### NbWSeS3 (P3m1): finding the biaxial strain in the (0001) plane for a given in-plane stress

Which biaxial strain in the (0001) plane gives NbWSeS3 (P3m1) an in-plane stress of −5.1 GPa, within 0.5 GPa? Runs with PBE+D3(BJ) in VASP 6.6.1 settle this. The available settings are -2, -1, +1 and +2 %. Runs cannot be performed anywhere else.

The first run, at +2 %, gives 4.9 GPa. The current result is too high. Given that more stretching needs more tensile stress, −1 % is the sensible next choice, and it yields −2.4 GPa.

Linearly, the target would lie at about −2.1 %. The closest setting available is −2 %. It gives −5.2 GPa. This falls within the tolerance, which ends the search.

The table below lists every run described above, in the order in which it was carried out.

| strain (%) | in-plane stress (GPa) |
|---|---|
| 2 | 4.9 |
| −1 | −2.4 |
| −2 | −5.2 |